The mean nearest-neighbour distance is calculated with rev-vdW-DF2 in VASP 6.6.1 for one candidate at a time, until one of 9 crystals that contain silicon gives 2.06 Å within 0.02 Å.

Known values of the mean atomic mass for all candidates are as follows.

```
candidate      structure  mean atomic mass (u)
CdSiAsI             P3m1                    86
Hf3Si3Ge2C4         P3m1                    68
Si3GeC2             P3m1                    30
SiSn7C8             P3m1                    60
SiPb3C2             P3m1                   112
Si3Sn2Pb2C3         P3m1                    77
SiPb7C8             P3m1                    98
BeSiP2             P-6m2                    25
Nb3Ir3Si2GeSn         Pm                   110
```

For crystals that contain silicon, earlier calculations indicate that the mean nearest-neighbour distance is mostly larger where the mean atomic mass is higher. Candidates are selected with this in mind. First, Nb3Ir3Si2GeSn is calculated. Its mean nearest-neighbour distance is 2.51 Å. Too high. A lower mean atomic mass is chosen next, that of Si3GeC2 (30 u), which yields 1.98 Å. The result is too low. SiSn7C8, whose mean atomic mass is higher at 60 u, follows and gives 2.06 Å. The crystal sought is thus identified after three runs.